The aim is to find the pressure that brings the lattice parameter a of HgPbSeS (Pmm2) to 4.0284 Å, with a tolerance of 0.0100 Å. Runs were done with PBEsol in VASP. The available settings are limited to 0, 1.5, 3, 4.5 and 6 GPa.

The initial run was done at 1.5 GPa and yields 4.1155 Å. The value so far is too high. Since pressure usually shortens the lattice parameters, the next run uses 4.5 GPa, which gives 4.0543 Å. A straight line through the last two runs reaches the target at about 5.8 GPa. The nearest available setting is 6 GPa, which gives 4.0285 Å. This falls within the tolerance, so the search is complete after three runs.